Using VASP with PBE, we search for the biaxial strain in the (0001) plane at which SiSnC2 (P3m1) has a density of 5.406 g/cm³, to within 0.020 g/cm³. Runs can be done at -2.4, -1.2, 0, +1.2 and +2.4 %, but not at any setting in between or beyond.

Our starting point is 0 %, which gives 5.296 g/cm³. The current result is too low. Given that stretching a crystal usually lowers its density, the setting −1.2 % is the sensible next step, and it yields 5.402 g/cm³. That meets the target of 5.406 g/cm³. The search is complete after two runs.